**Finding the strain along [0001] under uniaxial stress that gives SiGe2Sn (R3m) the wanted uniaxial stress**

The aim is to locate the strain along [0001] under uniaxial stress for which SiGe2Sn (R3m) has a uniaxial stress of 1.82 GPa, accurate to 0.20 GPa, and VASP calculations at the revTPSS level serve this purpose. Calculations are available only at -1.6, -0.8, +0.8 and +1.6 %, so the answer has to be drawn from these settings.

A calculation at -0.8 % provides the starting value of -0.97 GPa.

The result so far was too low, and since more stretching needs more tensile stress, the next run used +0.8 %, which gave 0.93 GPa.

A straight line through the last two runs reaches the target at about +1.55 %, and the nearest available setting, +1.6 %, gives 1.82 GPa.

The result is therefore close enough to the target, and the search concluded after three runs.